For Pb2Bi2Se5 (P-3m1), we look for the biaxial strain in the (0001) plane that gives a minimum direct gap of 0.808 eV within 0.005 eV. Each run is a calculation with HSE06@PBE in GPAW. The geometries entering these calculations come from an earlier relaxation with rev-vdW-DF2. The setup permits calculations at -2, -1, 0, +1 and +2 %, and no other values can be chosen.

We begin at 0 % and obtain 0.787 eV. This is too low. Since a single run does not show in which direction to proceed, a second run is made at −2 %. It gives 0.831 eV. A linear estimate from the last two runs places the target near −1.0 %. We therefore run at −1 %, the closest setting available, and obtain 0.811 eV. The result falls within the tolerance, and the search stops after three runs.